Selecting one of the hydrogen-doped crystals by its change in volume per atom

The task is to find, among 15 hydrogen-doped crystals, one with a change in volume per atom of 0.7 % ± 0.1 %. Candidates are calculated one after another with HSE06 in the unnamed plane-wave code. The distance to the site's neighbours of each candidate is known from earlier calculations and is listed in the table below.

| candidate | crystal structure | defect | mean distance to neighbours (Å) |
|---|---|---|---|
| MgAl2O4 | Cmcm | H-doped, cell of 70 atoms | 2.01 |
| CaSiO3 | cubic perovskite | H-doped, cell of 40 atoms | 1.84 |
| SrSiO3 | cubic perovskite | H-doped, cell of 40 atoms | 1.95 |
| ZrSiO4 | I4_1/amd | H-doped, cell of 36 atoms | 1.47 |
| Ge | P6_3/mmc | H-doped, cell of 48 atoms | 2.45 |
| Si2N2O | Cmc2_1 | H-doped, cell of 60 atoms | 1.72 |
| GeO2 | P4_12_12 | H-doped, cell of 24 atoms | 2.07 |
| WN | WC type | H-doped, cell of 36 atoms | 2.18 |
| Y2O3 | Ia-3 | H-doped, cell of 40 atoms | 2.36 |
| LaNiO3 | R-3c | H-doped, cell of 40 atoms | 1.87 |
| BaTiO3 | R3m | H-doped, cell of 35 atoms | 2.18 |
| Y2Si2O7 | P2_1/m | H-doped, cell of 44 atoms | 1.75 |
| Ba5Ta4O15 | P-3m1 | H-doped, cell of 24 atoms | 2.01 |
| Ca2SiO4 | I4/mmm | H-doped, cell of 35 atoms | 1.84 |
| SiO2 | C2/c | H-doped, cell of 24 atoms | 1.72 |

The choice of candidates is guided by a trend seen in earlier results for hydrogen-doped crystals: where the distance to the site's neighbours is larger, the change in volume per atom is mostly smaller.

H-doped Y2O3 is calculated first, and its change in volume per atom is 0.2 %. Because the last result falls short of the target, H-doped WN is taken next for its smaller distance to the site's neighbours of 2.18 Å. Its result is −0.4 %. H-doped WN takes the value further from the target, not closer, which shows that the distance to the site's neighbours is only part of the picture. The search carries on. Since the value is too low, the next crystal should have a smaller distance to the site's neighbours. The choice is H-doped MgAl2O4, at 2.01 Å, and it yields 0.7 %. The search stops at H-doped MgAl2O4, whose value of 0.7 % is close enough to 0.7 %. It took three runs.